I want to find, among 10 crystals that contain cadmium, one with an effective electron mass of 0.099 mₑ, within 0.010 mₑ. I compute the candidates one after another with AM05 in VASP. The geometries had been relaxed with PBE before I ran these calculations.

From earlier calculations I already have the band gap for every candidate:

| candidate | band gap (eV) |
|---|---|
| LaTlCdMoO6 (F-43m) | 1.89 |
| ZnCdGe2O6 (R3) | 1.82 |
| Rb2CdSnI6 (P4/m) | 0.94 |
| Mg3ZnCd2O6 (C2/m) | 1.37 |
| Mg2ZnCd3O6 (C2/m) | 0.59 |
| Cd6SeS5 (P3m1) | 0.70 |
| MgZn3Cd2O6 (C2) | 0.56 |
| ZnCdGeSnO6 (R3) | 1.51 |
| ZnCdSn2O6 (R3) | 1.10 |
| Cs2CdSnI6 (P4/m) | 0.69 |

In earlier results for crystals that contain cadmium, the ones with a larger band gap have mostly shown a larger effective electron mass. This guides which candidate I try next.

The first candidate is Mg3ZnCd2O6, which gives 0.223 mₑ. The value is above the target. I move to ZnCdSn2O6, whose band gap is smaller (1.10 eV), and obtain 0.165 mₑ. Linear estimate from the last two results: the target at a band gap near 0.79 eV. The closest remaining candidate is Cd6SeS5, with 0.70 eV, and it yields 0.104 mₑ. With this crystal the target is met, and I end the search after three runs.